To determine at which share of W replaced by Ta the volume per atom of W (bcc) comes to 16.5 Å³ (within 0.1 Å³), we performed a series of PBEsol calculations with VASP 6.6.1. Runs can be carried out only at 0, 25, 50, 75 and 100 %, with no intermediate settings.

Starting at 75 %, we obtain 17.1 Å³. This exceeds the target, so a second run at 50 % was needed to see which way to proceed, and it gives 16.5 Å³. The value is within the tolerance, which ends the search.